At what biaxial strain in the (001) plane does the density of CaSO4 (Cmcm) reach 2.987 g/cm³, within 0.006 g/cm³? We answer this with PBEsol calculations in VASP. Only -2.4, -1.6, -0.8 and 0 % can be used as settings for the runs.

The run at -0.8 % comes out at 3.026 g/cm³.

The value so far is too high. Since stretching a crystal usually lowers its density, the next run uses 0 %, which gives 2.986 g/cm³. That meets the tolerance, and the search finishes after two runs.